Matching a desired volume per atom across crystals of three elements

We sought which of 10 crystals of three elements has a volume per atom of 31.7 Å³, within 0.7 Å³, calculating the volume per atom one candidate at a time with rev-vdW-DF2 in VASP 6.6.1. The table below gives the known mean atomic mass for all candidates.

```
candidate,mean atomic mass (u)
Pb2TeSe (P2_1/m),155
SrSiS3 (R3m),42
In2SnTe4 (R-3m),123
TiBiO3 (P4mm),61
WSn2S6 (P-3m1),68
ZnSiP2 (R3m),39
Ga3SbN2 (P3m1),60
Sc3GaN4 (Pmmm),33
TaPtSe4 (P2/m),115
GeSnS2 (P1),64
```

Since earlier results for crystals of three elements show that a higher mean atomic mass mostly goes with a larger volume per atom, the candidates are chosen with this in mind.

The first candidate is TiBiO3, with a calculated volume per atom of 12.9 Å³. The value lies below the target, and the next candidate, Pb2TeSe, has a higher mean atomic mass of 155 u. It yields 31.9 Å³. This matches the target of 31.7 Å³ within the tolerance, so this crystal is the one in question.